### Screening crystals of three elements for a desired band gap

Among 10 crystals of three elements, one with a band gap of 2.22 eV within 0.20 eV is sought. Candidates are calculated one after the other with PBE0@PBE using GPAW. The crystal structures used in these calculations had previously been relaxed with r2SCAN. Values of the mean atomic mass, available beforehand for every candidate, are collected in the table below.

```
candidate  structure  mean atomic mass (u)
In5As2P3          Cm                  81.7
K4CdP2          R-3m                  47.2
Tl3AsSe3         R3m                 132.1
Nb2SnO6        P-3m1                  44.5
SiGeO4           I-4                  27.5
ZrHfO4          R-3m                  55.6
SnSiO4      P2_12_12                  35.1
Si7GeC8           Cm                  22.8
HfSnO4          Pnc2                  60.2
AlGa2As3       I-4m2                  65.2
```

For crystals of three elements, previous results suggest that the mean atomic mass and the band gap tend to move in opposite directions: those with a higher mean atomic mass mostly have a smaller band gap. This serves as a guide in the present search.

For In5As2P3, the first crystal considered, the band gap comes out as 1.38 eV. The result is below the target, which points to a crystal with a lower mean atomic mass. For AlGa2As3, with a mean atomic mass of 65.2 u, the value obtained is 2.21 eV. This crystal is therefore the one that was sought, and the search ends after two runs.